At which biaxial strain in the (0001) plane does the density of states near the Fermi level of MnN (wurtzite) come to 0.48 states/eV per atom, within 0.01 states/eV per atom? We determine this with r2SCAN in VASP. The crystal structures come from an earlier relaxation with PBEsol. The available settings are -1, 0, +1 and +2 %, and no others.

A first calculation at +1 % gives 0.54 states/eV per atom.

This lies above the target, and a single run does not show which way to go, so we make a second run at -1 %, which gives 0.48 states/eV per atom.

This lies within the tolerance of the target, so the search ends.